Problem: find the pressure at which the minimum optical phonon frequency of SrF2 (fluorite) reaches 285.64 cm⁻¹ within 4.00 cm⁻¹. The minimum optical phonon frequency is calculated with PET-OMAD-S in UPET. Runs can be performed at 0, 3, 6 and 12 GPa, and at no other setting.

Starting at 0 GPa, the result is 212.47 cm⁻¹.

With 6 GPa, the next run gives 253.92 cm⁻¹. This setting was chosen because the first run, made at the outermost available setting, gave a value below the target, which leaves settings on one side only.

From the last two runs a linear estimate gives about 10.6 GPa, so the next run is at 12 GPa, the nearest setting to it. It returns 285.97 cm⁻¹.

The deviation from 285.64 cm⁻¹ is within the tolerance. The search is complete after three runs.